The aim here is to find the biaxial strain in the (0001) plane at which Na3Sb (P6_3/mmc) has a maximum zone-centre phonon frequency without LO shift of 200.1 cm⁻¹, to within 0.8 cm⁻¹, using PBE in SIESTA 5.4.2. Runs can be carried out at -0.8, 0, +0.8 and +1.6 % but not in between or beyond these settings.

A first calculation at +1.6 % yields 193.7 cm⁻¹. With the first run already at an end of the range and its value too low, there was just one direction left to go. Moving that way to +0.8 % gave 200.2 cm⁻¹. The result falls within the tolerance, which completes the search in two runs.